This section searches 9 crystals that contain nickel for a longitudinal speed of sound of 6.66 km/s, with a tolerance of 0.09 km/s. We compute the longitudinal speed of sound of one candidate after another with r2SCAN in VASP 6.6.1. The starting point is the volume per atom of each candidate, which earlier calculations supply as follows.

```
candidate,structure,volume per atom (Å³)
Ni2Mo,Immm,12.051
LuNiP,half-Heusler,16.539
CaNi2,cubic Laves,15.055
Al3Ni5,Cmmm,11.338
K4NiPdAs4,C2/m,27.320
Ni3Sn,Cu3Au type,12.553
TiAlNi2,Heusler,12.497
InNiSn,half-Heusler,19.562
NiIr3Si8,Pm-3m,14.662
```

The choice of the next candidate follows a trend seen in earlier results for crystals that contain nickel: a larger volume per atom mostly comes with a lower longitudinal speed of sound.

1. The first candidate is InNiSn, and its longitudinal speed of sound comes out as 4.35 km/s.
2. This result is too low, so we turn to a crystal with a smaller volume per atom: Al3Ni5, whose volume per atom is 11.338 Å³. It gives 6.65 km/s.

The crystal therefore satisfies the condition, and the search stops here.